Using PBEsol in VASP, we search for the share of Ti replaced by Ge that gives TiO2 (P6_222) a lattice parameter a of 5.641 Å, within 0.020 Å. The settings available for the runs were 0, 33.3, 66.7 and 100 %, and no others.

We start at 0 %, which gives 5.713 Å. Our first run used the outermost setting there is, and the value it gave is too high. That leaves just one side to explore, so we move on to 33.3 %, which yields 5.634 Å. That is close enough to the target of 5.641 Å, and the search stops after two runs. Interpolation between the runs puts the point of exactly 5.641 Å at about 30.3 %.